**Searching crystals that contain indium for a chosen formation energy**

Among 12 crystals that contain indium, we look for one whose formation energy is -0.1745 eV/atom, give or take 0.0400 eV/atom, using PBEsol in the unnamed plane-wave code to calculate one candidate after another. Earlier calculations give the volume per atom of each candidate, as listed below.

```
candidate    structure  volume per atom (Å³)
In2Ni2Au          P3m1                16.583
Al2InAsP2         P3m1                22.818
In2BSb3           Imm2                28.049
YSc2Ga2InN6         Cm                11.432
AlInCoNi        I4/mmm                13.251
Hf2In5          P4/mbm                22.629
AlInIr4B4         C2/m                11.766
InTlTe5             C2                33.430
In5Sb2As3         Imm2                30.633
InAg              P3m1                20.360
Hf2InPt2Sb       I-42d                20.975
GaIn3Sb4            Pm                33.021
```

Earlier results for crystals that contain indium show that those with a larger volume per atom mostly have a higher formation energy. This guides the choice of the next candidate.

First up is GaIn3Sb4, which gives -0.0667 eV/atom.

That is too high, so the next candidate should have a smaller volume per atom: In2BSb3, at 28.049 Å³. It gives 0.2057 eV/atom.

Contrary to the rule of thumb, In2BSb3 lands further from the target, a sign that volume per atom alone does not decide the outcome. We go on. Since the result is too high, the search turns to InAg, whose volume per atom is smaller at 20.360 Å³. Its result is 0.0488 eV/atom.

The result lies above the target. We move to a crystal with a smaller volume per atom, In2Ni2Au (16.583 Å³), and get -0.1677 eV/atom.

This is the crystal the search was looking for, found after four runs.